This section searches 13 crystals that contain beryllium for one with a formation energy of -2.31 eV/atom, to within 0.09 eV/atom. Candidates are calculated one at a time with MACE-MPA-0 in MACE.

The mean nearest-neighbour distance of each candidate, known from earlier calculations, is listed in the table below.

| candidate | mean nearest-neighbour distance (Å) |
|---|---|
| Be4TeO7 (F-43m) | 1.67 |
| BeAu4Se6 (R-3m) | 2.53 |
| BeGeAsP (R3m) | 2.25 |
| Zn3Be2Se4S (R3m) | 2.32 |
| Be3InAs2P (P-6m2) | 2.31 |
| Zn2BeTeS2 (Imm2) | 2.32 |
| ZnBeS2 (P-4m2) | 2.19 |
| BeGeN2 (I-42d) | 1.81 |
| YNbBe2Si2 (P-3m1) | 2.38 |
| TiBe2GeO6 (R3) | 1.67 |
| Zn2BeSe3 (Immm) | 2.54 |
| BePbS2 (R3m) | 2.31 |
| Zn2Be3CdTe3Se3 (P31m) | 2.39 |

Among crystals that contain beryllium, earlier results show that those with a larger mean nearest-neighbour distance mostly also have a higher formation energy. This trend guided the choice of candidates. As a starting point, Zn3Be2Se4S is calculated, giving a formation energy of -0.72 eV/atom. Since the result lies above the target, the next candidate should have a smaller mean nearest-neighbour distance. This is Be4TeO7, with 1.67 Å, and its calculation gives -2.33 eV/atom. This crystal is therefore the one that was sought, found after two runs.